Adjustment of pressure to meet a density specification for KBr (rock salt)

Target: a density of 3.06 g/cm³ for KBr (rock salt), within 0.03 g/cm³. The setting varied is pressure, and the density is calculated with r2SCAN+D3(BJ) using GPAW 26.7.0. Only the following settings can be checked: 0, 1.5, 3 and 6 GPa.

At 0 GPa, the starting point, the result is 2.83 g/cm³. Current result: too low. It is known that pressure raises the density. That points to 1.5 GPa, which gives 3.04 g/cm³. The result meets the target (3.06 g/cm³) within tolerance. Search complete.